For NiSi (P2_13), the strain along [110] under uniaxial stress is sought at which the volume per atom equals 11.65 Å³ to within 0.01 Å³. The runs are done with PBE in SIESTA. Runs are available only at 0, +1.5, +3 and +4.5 %.

At +4.5 %, the first result is 11.72 Å³. So far the value was too high. The next setting, +3 %, lies on the side indicated by the fact that stretching a crystal usually gives it more volume. Its result was 11.69 Å³. A straight line through the last two runs reaches the target at about +1.0 %. The nearest available setting, +1.5 %, gives 11.65 Å³. The target of 11.65 Å³ is met within the tolerance, and the search is complete.

The runs described above are collected below in chronological order.

\begin{tabular}{lr}
\hline
strain (\%) & volume per atom (Å³) \\
\hline
4.5 & 11.72 \\
3 & 11.69 \\
1.5 & 11.65 \\
\hline
\end{tabular}